At which thickness of a film with (010) faces does CuSbS2 (Pnma) have a mean nearest-neighbour distance of 2.2797 Å, within 0.0008 Å? To be answered by PET-MAD-S 1.6 calculations in UPET. Runs are available only at 3.8, 5.7, 7.7 and 9.6 Å.

First run at 9.6 Å gives 2.2902 Å.

Result of the first run is above the target. That run already sat at the limit of the range, so the search can only move one way. 7.7 Å gives 2.2872 Å.

Still short of the target. Further on at 3.8 Å gives 2.2737 Å.

The results at 3.8 Å and 7.7 Å enclose the target, so 5.7 Å is next. Result: 2.2800 Å.

This is within the tolerance around the target of 2.2797 Å, so the search ends here after four runs.

The runs so far are listed below in chronological order.

```
thickness (Å)  mean nearest-neighbour distance (Å)
9.6                                         2.2902
7.7                                         2.2872
3.8                                         2.2737
5.7                                         2.2800
```